**Finding the biaxial strain in the (001) plane that gives Ti2SiGe (C2/m) the wanted maximum zone-centre phonon frequency without LO shift**

At what biaxial strain in the (001) plane does the maximum zone-centre phonon frequency without LO shift of Ti2SiGe (C2/m) come to 327.7 cm⁻¹ (within 1.0 cm⁻¹)? To find out, we ran PBE calculations in CP2K 2026.2. The available settings are -1, 0, +1 and +2 %, and no others can be run.

The first run, at 0 %, gives 336.1 cm⁻¹. That is too high, and from one run we cannot tell which way to go, so the second run is at +1 %. It gives 328.2 cm⁻¹. With 328.2 cm⁻¹ at +1 %, we are within range of 327.7 cm⁻¹. The search needed two runs.